A crystal with the chosen shear modulus among crystals of space group Pm-3m that contain chlorine

Among 11 crystals of space group Pm-3m that contain chlorine, which one reaches a shear modulus of 20.81 GPa, to within 0.80 GPa? Candidates are calculated one by one with PBEsol in VASP 6.6.1.

Earlier calculations already give the mean nearest-neighbour distance for every candidate. These values are collected in the following table.

```
candidate  mean nearest-neighbour distance (Å)
Li4HCl3                                   2.46
NaLi3Cl4                                  2.62
K4BrCl3                                   3.17
Rb3AgCl4                                  3.14
K4Cl3F                                    3.05
Cs3RbCl4                                  3.41
Rb4ClF3                                   2.98
CsNa3Cl4                                  3.08
Cs4ClF3                                   3.15
Li4ClF3                                   2.19
Ca3PCl3                                   2.81
```

For crystals of space group Pm-3m that contain chlorine, those whose mean nearest-neighbour distance is larger have mostly had a shear modulus that is lower, according to earlier results. That guides which candidate comes next.

The first candidate is K4Cl3F, and its shear modulus comes out as 10.97 GPa. Too low, so I pick NaLi3Cl4, whose mean nearest-neighbour distance is smaller at 2.62 Å. Its result is 20.69 GPa. The search is complete after two runs, since this crystal is the one that was looked for.